Which of 14 crystals that contain sodium has a density of states near the Fermi level of 0.462 states/eV per atom, within 0.010 states/eV per atom? The density of states near the Fermi level is calculated for one candidate at a time with WC in FLEUR. The geometries come from a prior relaxation with PBEsol. The table lists the known mean atomic mass of every candidate.

```
candidate            mean atomic mass (u)
NaMoO2 (R-3m)                       37.73
Na3Sb (Pmm2)                        47.68
NaAu2 (cubic Laves)                138.98
NaCu2 (cubic Laves)                 50.03
NaPb3 (Cu3Au type)                 161.15
Na6SeC (P-6m2)                      28.62
NaCd (Pmmn)                         67.70
Na2Mg5Sn3 (I4/mmm)                  52.36
Na2ScBiSb (P4/nmm)                  84.34
NaZn2 (cubic Laves)                 51.25
NaSn2 (I4/mmm)                      86.80
Na2Li4HgPb (P4/mmm)                 60.19
NaTl (Fd-3m)                       113.69
NaHg2 (cubic Laves)                141.39
```

Among crystals that contain sodium, a higher mean atomic mass has mostly gone with a higher density of states near the Fermi level in earlier results, and the search uses this.

The search starts with NaMoO2, which yields 0.263 states/eV per atom.

The result lies below the target. A crystal with a higher mean atomic mass comes next, NaSn2 (86.80 u), and gives 0.469 states/eV per atom.

That matches the target of 0.462 states/eV per atom, and the search among the crystals stops here.